The aim is to find the biaxial strain in the (100) plane at which the volume per atom of ScTaO2 (Pnnm) equals 10.605 Å³ to within 0.020 Å³. Calculations were performed with PBEsol in Quantum ESPRESSO. Calculations are available only at -0.5, 0, +0.5 and +1 %.

Starting at 0 %, the calculation gives 10.646 Å³.

It is known that stretching a crystal usually gives it more volume. As the value so far is too high, the next run used −0.5 % and yielded 10.571 Å³.

The search ends without a setting within the tolerance. The target of 10.605 Å³ falls between the results at −0.5 % and 0 %, which are neighbours. Of these, −0.5 % comes closest with 10.571 Å³. A linear estimate puts the target at about −0.27 %.